**How a crystal with a target effective hole mass is picked out from crystals that contain tin**

The task is to find which of 10 crystals that contain tin has an effective hole mass of 2.215 mₑ, within 0.080 mₑ. For this, the effective hole mass of one candidate after another is calculated with PBE, using SIESTA. The table below gives the band gap for each candidate, as obtained in earlier calculations.

| candidate | band gap (eV) |
|---|---|
| CaSc2SnO6 (R-3) | 3.5 |
| SiGe4SnN8 (R3m) | 1.3 |
| KYSn2O6 (P4/mmm) | 0.7 |
| ZrHfSi4Sn2O16 (P-4m2) | 2.4 |
| MgSiGeSnN4 (P1) | 1.5 |
| SiSn3C4 (P-43m) | 1.6 |
| SiSn3S8 (C2) | 1.4 |
| Cs2SnPbI3Cl3 (Pmmm) | 1.0 |
| Sr2HfSnO6 (Pmna) | 2.2 |
| Y4Hf3SnO14 (R-3m) | 3.5 |

Earlier results for crystals that contain tin show that those with a larger band gap mostly have a larger effective hole mass. This is used to guide the choice of the next candidate. The calculation is first made for SiSn3S8, giving 0.924 mₑ. The result lies below the target. For this reason ZrHfSi4Sn2O16 is taken next, as its band gap is larger (2.4 eV). A value of 2.220 mₑ is obtained. Since the result is close enough to the target, 2.215 mₑ, this crystal is taken as the answer.